A mean nearest-neighbour distance of 2.457 Å, within 0.020 Å, is sought among 14 crystals of space group Amm2. Candidates are calculated one after another with PBE in CP2K.

For all candidates, the mean atomic mass is known in advance. The values are as follows.

| candidate | mean atomic mass (u) |
|---|---|
| BaTiSe3 | 84.42 |
| GaIn3As2P2 | 78.25 |
| Si2Pb3C3 | 89.23 |
| ZrZn2Cu4GeS8 | 50.33 |
| CaHf2SnO6 | 61.18 |
| Ga4Bi3As | 122.59 |
| CuAu | 130.26 |
| Si3Ge2PbC2 | 57.59 |
| Al4Ag3 | 61.65 |
| Ta3Nb3Al4 | 92.95 |
| Li2TaNbO6 | 38.37 |
| Ta2Nb3P5 | 79.55 |
| Pd2Pt4Si3 | 119.71 |
| Ni2AsP | 55.82 |

In crystals of space group Amm2, the mean atomic mass and the mean nearest-neighbour distance mostly rise together, as earlier results show. Those with a higher mean atomic mass thus tend to have a larger mean nearest-neighbour distance. This guided the search.

The search starts with Si2Pb3C3. The result is 2.065 Å. This lies below the target. A higher mean atomic mass is needed. Ga4Bi3As has 122.59 u and gives 2.658 Å. A straight line through the last two results puts the target at a mean atomic mass of about 111.28 u. Of the remaining candidates, Pd2Pt4Si3 comes nearest, with 119.71 u. It gives 2.461 Å. This crystal is the one sought. The search needed three runs in total.